## Target band gap within crystals of three elements

Which of 11 crystals of three elements has a band gap of 2.6 eV, within 0.1 eV? The band gap is calculated with PW91 in GPAW 26.7.0, one candidate at a time. The geometries come from an earlier relaxation with PBEsol. The candidates and their known mean atomic masses:

| candidate | structure | mean atomic mass (u) |
|---|---|---|
| AlInP2 | P3m1 | 51 |
| YNbO4 | P2_1 | 41 |
| Li2MgTl | Heusler | 61 |
| Nb3CS2 | P-3m1 | 59 |
| RbBC7 | Amm2 | 20 |
| Si7SnC8 | P3m1 | 26 |
| Si5GeN8 | I-4 | 23 |
| NbRuO4 | Cmmm | 43 |
| ZrTiO4 | I-4m2 | 34 |
| AgSnF6 | P-1 | 43 |
| Ti2WSi6 | C2/m | 50 |

The choice is guided by earlier results for crystals of three elements: where the mean atomic mass is higher, the band gap is mostly smaller.

First: AlInP2, with a band gap of 1.5 eV. The result falls short, so the search moves to a lower mean atomic mass: YNbO4 (41 u) yields 2.6 eV. With this result the search is complete: this crystal meets 2.6 eV.